# Density of YSe (rock salt) as a function of biaxial strain in the (001) plane

The question here is at which biaxial strain in the (001) plane the density of YSe (rock salt) comes within 0.02 g/cm³ of 5.94 g/cm³. I answered it with PBEsol calculations in Quantum ESPRESSO. Only the settings -2, -1, 0, +1 and +2 % are open to calculation here.

The first run, at -1 %, gives 6.18 g/cm³. So far the value is too high. Since stretching a crystal usually lowers its density, I moved to 0 %, which gives 6.06 g/cm³. Drawing a straight line through the last two points puts the target at about +1.0 %. At +1 %, the closest available setting, the result is 5.95 g/cm³. With this result the search is finished, after three runs in total.

The table below lists all runs described above, in the order in which I made them.

```
strain (%)  density (g/cm³)
-1                     6.18
0                      6.06
1                      5.95
```